The question was which of 11 films that contain titanium would give a work function of 4.665 eV, with a tolerance of 0.040 eV. Candidates were calculated one after the other with r2SCAN in GPAW.

For each candidate, the mean nearest-neighbour distance was available from previous calculations. These values are listed here.

```
candidate        crystal structure                     film  mean nearest-neighbour distance (Å)
Ti2SiGe(100)                Pmn2_1                    7.3 Å                               2.4920
TiTaSi4(110)                  F222                    8.3 Å                               2.5117
Ti2Rh2BiAs(110)                  –   8 Å, Bi at the surface                               2.5116
TiC(001)                 rock salt                    8.6 Å                               2.1239
ZrTiSi2Ge2(100)                 C2                    8.7 Å                               2.5705
TiCoSiGe(100)               Pmn2_1                    3.8 Å                               2.3456
Ti2Rh2SbAs(110)                  –   8 Å, Sb at the surface                               2.4997
TiNiSiGe(100)               Pmn2_1                    3.8 Å                               2.4006
Ti3Cu2(0001)                     –  12 Å, Cu at the surface                               2.6559
TiSi(010)                     Cmmm                   12.3 Å                               2.6405
TiGe2(010)                    Fddd                    4.3 Å                               2.6127
```

We used a trend seen in earlier results for films that contain titanium: a larger mean nearest-neighbour distance mostly went with a smaller work function.

1. First, TiTaSi4(110) was calculated, giving a work function of 4.192 eV.
2. That was too low, so a crystal with a smaller mean nearest-neighbour distance came next: TiCoSiGe(100), whose mean nearest-neighbour distance was 2.3456 Å. It gave 4.666 eV.

This was the crystal we had been looking for, and the search ended there.